I want the biaxial strain in the (110) plane that brings the density of CdSe (zinc blende) to 5.62 g/cm³, within 0.01 g/cm³, and I find it through r2SCAN calculations in the unnamed plane-wave code. Runs are possible at -3, -2, -1 and 0 %, and at no settings outside this list.

I start at 0 %, which gives 5.51 g/cm³. The value so far is too low. Since stretching a crystal usually lowers its density, I moved to −2 %, which gave 5.62 g/cm³. That is within the tolerance, so the search stops here.